The aim was to find the strain along [010] under uniaxial stress at which the volume per atom of LuTaO4 (P2/c) reached 12.698 Å³ within 0.005 Å³. This was determined from SevenNet-l3i5 calculations in SevenNet 0.13.0. The grid of settings comprised 0, +0.5, +1 and +1.5 % only.

At 0 %, the initial calculation yielded 12.596 Å³.

The result was too low. It is known that stretching a crystal usually gives it more volume. The search therefore moved to +0.5 %, and this run gave 12.632 Å³.

The straight line through the previous two runs crossed the target at about +1.42 %. At +1.5 %, the setting nearest to this, the value was 12.699 Å³.

With this result inside the tolerance, the search ended.